This memo tracks a search over 9 crystals of space group R3 that contain selenium. Target band gap: 2.881 eV, within 0.080 eV. Runs use HSE06@PBE in GPAW, one crystal at a time. All geometries come from a prior relaxation with r2SCAN. For every candidate, the mean atomic mass is known in advance. It is given below.

| candidate | mean atomic mass (u) |
|---|---|
| Cd3Se2S | 88 |
| Na2TaNbSe6 | 79 |
| Cd3SeS2 | 80 |
| K6NbSbSe8 | 68 |
| K6TaNbSe8 | 71 |
| Zn3SeS2 | 57 |
| LuAlGa2Se6 | 82 |
| Li2ZrSeO6 | 28 |
| Ge7Te6Se | 97 |

Guide for the choice: among crystals of space group R3 that contain selenium, a higher mean atomic mass has mostly come with a smaller band gap in earlier results. Run 1 is LuAlGa2Se6. The band gap comes out at 0.944 eV. The result is below target. We move to a lower mean atomic mass and pick Zn3SeS2 (57 u). Result: 2.872 eV. This crystal fits the target 2.881 eV. The search ends here, after two runs.